## How the share of Sb replaced by P changes the band gap of Al4SbAs3 (Pmm2)

Here is our question. At which share of Sb replaced by P does the band gap of Al4SbAs3 (Pmm2) reach 1.19 eV, within 0.02 eV? We answer it with LDA calculations in VASP 6.6.1. The structures used here were not relaxed with the same method. They were relaxed beforehand with PBE. Keep in mind that only a few settings are available. They are 0, 33.3, 66.7 and 100 %.

At 100 %, the first calculation yields 1.24 eV. The first run sat at one end of the range of settings, and its result came out too high. That leaves settings on one side only. The next run, at 33.3 %, gives 1.10 eV.

Let us use a straight line through the last two results. It suggests about 76 %. The closest setting we can run is 66.7 %. The result there is 1.18 eV. This result is within the tolerance. No more runs are needed.